The task: find the pressure at which the lattice parameter a of Si2Ge2Sn (R3m) comes to 4.0572 Å, within 0.0070 Å. The runs use PBE in the unnamed plane-wave code. Only a limited set of settings is available. It consists of 0, 1, 2 and 4 GPa.

At 0 GPa, the first run gives 4.1223 Å.

Here the result is too high. It is known that pressure usually shortens the lattice parameters. Following this, we try 2 GPa. It yields 4.0787 Å.

That step went the right way, but not far enough. So 4 GPa, further on, comes next. It gives 4.0416 Å.

So no available setting works. The neighbours 2 GPa and 4 GPa bracket 4.0572 Å, but both results fall outside the tolerance. 4 GPa is closest, with 4.0416 Å. A straight line through the two results meets the target at roughly 3.2 GPa.